Of 8 crystals of space group P4/mmm that contain molybdenum, one is sought whose Grüneisen parameter comes to 0.7, within 0.1. Each candidate is calculated in turn with PBEsol in VASP.

From earlier calculations, the candidates have the following values of shear modulus:

```
candidate  shear modulus (GPa)
Al2Mo                     57.0
TaW2Mo                   127.3
WMoSi4                   193.4
PtWMo2                   130.2
TaMo3                    116.4
Ti2RuMo                   82.1
TiRu6Mo                  145.0
NbMo3                    111.7
```

The search is guided by a trend seen in earlier results for crystals of space group P4/mmm that contain molybdenum: where the shear modulus is higher, the Grüneisen parameter is mostly larger as well.

For the first candidate, TaW2Mo, the Grüneisen parameter comes out as 1.6.

Since the value lies above the target, Al2Mo is chosen next for its lower shear modulus of 57.0 GPa. It yields 0.7.

Its result meets the target of 0.7 within the tolerance, and the search among the crystals ends.